Searching among point defects in crystals that contain platinum for a given change in volume per atom

The aim is to identify, among 13 point defects in crystals that contain platinum, one with a change in volume per atom of -0.473 % within 0.100 %, and to this end the candidates are calculated one at a time with PBE+D3(BJ) in VASP.

Previous calculations supply the distance to the site's neighbours of all candidates considered here, which are listed in the following table.

| candidate | crystal structure | defect | mean distance to neighbours (Å) |
|---|---|---|---|
| PtTe | R-3m | 7.14% Sb | 2.6112 |
| TiPtSnSe6 | P3m1 | Cl-doped, cell of 36 atoms | 2.7649 |
| Zr2Pt3Se7S3 | P3m1 | 14.3% As | 2.4827 |
| PtSnSeS3 | Pm | V-doped, cell of 24 atoms | 2.4327 |
| Pt3Te2Se3S | P3m1 | Bi-doped, cell of 36 atoms | 2.7363 |
| Pt3TeSe5 | P3m1 | Bi-doped, cell of 36 atoms | 2.7593 |
| TaPt2Se2S4 | P-3m1 | I-doped, cell of 36 atoms | 2.7250 |
| PtSeS | P3m1 | I-doped, cell of 27 atoms | 2.6909 |
| Pt2Se3S | P3m1 | P-doped, cell of 24 atoms | 2.4316 |
| PtRhO4 | P3m1 | F-doped, cell of 24 atoms | 2.2163 |
| PtTe2 | CdI2 type | 8.33% Sb | 2.6968 |
| Pt4TeSe5S2 | Cm | 16.7% As | 2.5351 |
| Pt2SnSe6 | C2/m | Cl-doped, cell of 27 atoms | 2.5946 |

The choice of candidates is guided by earlier results for point defects in crystals that contain platinum, in which the change in volume per atom is mostly larger where the distance to the site's neighbours is larger.

Starting with I-doped TaPt2Se2S4, the calculation gives a change in volume per atom of 1.849 %. With the value too high, the next choice is Pt4TeSe5S2 with 16.7% As, which has a smaller distance to the site's neighbours of 2.5351 Å and gives -0.552 %. This crystal is therefore the one that was sought, and the search ends here.